## On the pressure needed for a given density in NbW3Se8 (Imm2)

To find the pressure that brings the density of NbW3Se8 (Imm2) to 9.087 g/cm³ within 0.040 g/cm³, runs with PBE+D3(BJ) in VASP are made at several settings. Runs could be performed at 0, 2, 4 and 6 GPa and at no other settings.

The first run, at 4 GPa, gives 9.340 g/cm³.

The value so far was too high. Since pressure raises the density, the next run moved to 2 GPa, which gave 9.091 g/cm³.

The target is reached at 2 GPa, which gives 9.091 g/cm³.